**Among crystals that contain silicon: which crystal has the minimum direct gap we need**

Which of 9 crystals that contain silicon has a minimum direct gap of 4.1 eV, within 0.1 eV? We calculate the minimum direct gap with HSE06 in the unnamed code, one candidate at a time. The geometry of each crystal was relaxed earlier, using r2SCAN. Each candidate comes with a known mean atomic mass, listed here:

| candidate | mean atomic mass (u) |
|---|---|
| MgGa2SiN4 (I-42m) | 31.0 |
| Si3Ge11 (Cm) | 63.1 |
| Sr2SiGeO6 (Fm-3m) | 37.2 |
| MoSi2 (P6_222) | 50.7 |
| Ba2SiGeO6 (Fm-3m) | 47.1 |
| Si3Ge4Sn (R3m) | 61.7 |
| Ca2SiGeO6 (Fm-3m) | 27.7 |
| Si7Ge (Amm2) | 33.7 |
| CdAg2SiTe4 (I-42m) | 108.3 |

Earlier results give us a rule of thumb for crystals that contain silicon. When the mean atomic mass is higher, the minimum direct gap is mostly smaller. This guides which candidate we try.

First candidate: Sr2SiGeO6. Its minimum direct gap is 3.1 eV.

We are below the target. So we look for a lower mean atomic mass. Ca2SiGeO6, at 27.7 u, gives 4.1 eV.

This is the crystal we were looking for.